The task is to find the pressure at which Zn3Al2Ge3N8 (Cmm2) has a lattice parameter b of 6.31 Å, to within 0.01 Å. The calculations use PBEsol in VASP. The calculations can be set up for the following settings and no others: 0, 2.5, 5 and 7.5 GPa.

We start at 0 GPa and obtain 6.37 Å. It is known that pressure usually shortens the lattice parameters. The value so far is too high, so the next run uses 2.5 GPa, with a result of 6.35 Å.

A straight line through the last two points hits the target at about 7.5 GPa. At 7.5 GPa, the closest available, we obtain 6.31 Å. The value is close enough to the target, so the search ends after three runs.

The table gives each of these runs in the order in which they were carried out.

```
pressure (GPa)  b (Å)
0                6.37
2.5              6.35
7.5              6.31
```